Among 11 crystals that contain aluminium, one with a formation energy of -2.9776 eV/atom within 0.1000 eV/atom is sought. PBEsol calculations in Quantum ESPRESSO treat one candidate at a time. For each candidate, the mean nearest-neighbour distance is known from earlier calculations:

```
candidate           mean nearest-neighbour distance (Å)
AlNi3C (Pm-3m)                                    2.018
Y3Al2InN6 (P31m)                                  2.021
SrTiAl2O6 (R32)                                   1.905
GaAlP2 (Cm)                                       2.360
Al2Ga3SbAs4 (R3m)                                 2.472
ScAl2N3 (Immm)                                    2.044
AlGa3In2Sb6 (P3m1)                                2.683
Al2GaSbN2 (Cm)                                    2.046
Al2CdPd (Heusler)                                 2.755
Sc2AlN3 (P-3m1)                                   2.153
ScAl2GaO6 (R3)                                    1.899
```

In earlier results for crystals that contain aluminium, those whose mean nearest-neighbour distance is larger mostly have a higher formation energy. The selection follows this rule, restricted to crystals that contain aluminium.

A first calculation for ScAl2N3 yields -1.5212 eV/atom.

Above target, so a smaller mean nearest-neighbour distance is needed. ScAl2GaO6, at 1.899 Å, gives -2.9095 eV/atom.

The result for ScAl2GaO6, -2.9095 eV/atom, meets the target.